For CuRh (WC type), I look for the biaxial strain in the (0001) plane that brings the in-plane stress to −4.64 GPa, with a tolerance of 0.90 GPa. Each run is an SCAN calculation in VASP 6.6.1. For this question, I am limited to -2, -1, +1 and +2 %.

My first run is at +2 %. The result is 7.44 GPa.

My result is too high at this point. Since more stretching needs more tensile stress, the next setting should be +1 %. It gives 4.06 GPa.

Fitting a straight line through the two latest runs, I estimate −1.6 %. At −2 %, the closest setting available, the value is −10.04 GPa.

If I draw a straight line through the last two results, it meets the target near −0.9 %. I run the closest available setting, −1 %, and obtain −4.37 GPa.

That meets the target: at −1 % the value is −4.37 GPa.